## Finding the right substitution energy among lead-doped crystals

The task: among 14 lead-doped crystals, find one whose substitution energy is 3.8 eV, within 0.2 eV. We run r2SCAN+rVV10 in the unnamed plane-wave code for one crystal at a time.

Here is the distance to the site's neighbours of each candidate, as found in earlier calculations.

| candidate | crystal structure | defect | mean distance to neighbours (Å) |
|---|---|---|---|
| GaInSbAs | Pmm2 | Pb-doped, cell of 32 atoms | 2.859 |
| InAgO2 | R-3m | Pb-doped, cell of 28 atoms | 2.262 |
| CaP | P-62m | Pb-doped, cell of 36 atoms | 2.586 |
| Al2In3N5 | R3m | Pb-doped, cell of 40 atoms | 2.231 |
| Ti5Ga4 | P6_3/mcm | Pb-doped, cell of 36 atoms | 2.915 |
| HgSe | P3_221 | Pb-doped, cell of 24 atoms | 2.971 |
| Li5Al4 | C2/m | Pb-doped, cell of 72 atoms | 3.003 |
| Zr2NbMoN4 | Pmm2 | Pb-doped, cell of 32 atoms | 2.480 |
| GaCuSiO4 | Cc | Pb-doped, cell of 42 atoms | 2.362 |
| SrYCuSe3 | Cmcm | Pb-doped, cell of 36 atoms | 2.894 |
| Ga2In2Se3S | P3m1 | Pb-doped, +1% biaxial strain in the (0001) plane, cell of 32 atoms | 2.823 |
| Cu2ZnSnS4 | I-42m | Pb-doped, cell of 32 atoms | 2.749 |
| Al2GaInTeSe3 | – | Pb-doped, sheet, cell of 32 atoms | 2.820 |
| GaN | zinc blende | Pb-doped, cell of 54 atoms | 2.193 |

Among lead-doped crystals, a larger distance to the site's neighbours mostly goes with a lower substitution energy, according to earlier results. That helps us pick the next candidate. First candidate: Pb-doped GaN. Its substitution energy is 4.8 eV. The result is too high. We move to a larger distance to the site's neighbours and take Pb-doped GaCuSiO4 (2.362 Å). It gives 0.4 eV. Draw a straight line through the last two results. It reaches the target near a distance to the site's neighbours of 2.231 Å. The closest remaining candidate is Pb-doped Al2In3N5 (2.231 Å), and it gives 2.5 eV. After three runs, the search stops here without a match. The results so far, read together with the rule that guided the search, put the wanted distance to the site's neighbours between 2.193 Å and 2.231 Å. None of the untried candidates falls in that range. The closest result was for Pb-doped GaN, at 4.8 eV.